At which thickness of a film with (11-20) faces does the electron affinity of MgZnO2 (P3m1) reach 3.17 eV, within 0.01 eV? We answer this with r2SCAN+rVV10 calculations in VASP 6.6.1. Structure relaxation was done earlier, with r2SCAN. The calculations can be run at 4.9, 6.5, 8.2 and 9.8 Å and at no other settings.

The search begins at 6.5 Å, with a result of 3.24 eV. The value is too high. With a single point the direction is unclear, so we try 8.2 Å, which gives 3.28 eV. This step increased the distance to the target, so we try 4.9 Å instead and get 3.17 eV. This meets the target of 3.17 eV within tolerance, and the search ends after three runs in total.